Dependence of the Fermi velocity of LiAl (Fd-3m) on strain along [001] under uniaxial stress

Aim: to find the strain along [001] under uniaxial stress at which the Fermi velocity of LiAl (Fd-3m) reaches 5.884 ×10⁵ m/s, within 0.010 ×10⁵ m/s. Method: WC calculations in FLEUR. Geometries were taken from a prior relaxation with PBE. Only the settings 0, +1, +2 and +3 % are available for the calculations.

At +2 % the first result is 5.781 ×10⁵ m/s. The value falls short of the target, and one run does not show which way to go, so 0 % is tried next. It gives 5.626 ×10⁵ m/s. The last two runs, joined by a straight line, place the target at about +3.3 %. At +3 %, the nearest setting available, the result is 5.883 ×10⁵ m/s. The value is within the tolerance, which ends the search after three runs.

For reference, the complete set of runs is given below in the order of execution.

| strain (%) | mean Fermi velocity (×10⁵ m/s) |
|---|---|
| 2 | 5.781 |
| 0 | 5.626 |
| 3 | 5.883 |